## AlB3As4 (P-43m): setting the volume per atom by varying the biaxial strain in the (001) plane

The aim is to find the biaxial strain in the (001) plane that brings the volume per atom of AlB3As4 (P-43m) to 15.39 Å³, with a tolerance of 0.06 Å³. Runs were done with PBEsol in GPAW. It should be kept in mind that calculations are possible at -4.5, -3, -1.5 and 0 % and at no other settings.

At 0 %, a value of 15.87 Å³ is obtained. The value so far is too high. Since stretching a crystal usually gives it more volume, the next run uses −3 %, which gives 15.25 Å³. Since the target falls between the values obtained at −3 % and 0 %, a run at −1.5 % was made, giving 15.56 Å³. Between the adjacent settings −3 % and −1.5 %, the result passes through the target of 15.39 Å³, but both values miss it by more than the tolerance. The best available setting is therefore −3 %, with 15.25 Å³. A linear estimate puts the crossing at about −2.3 %.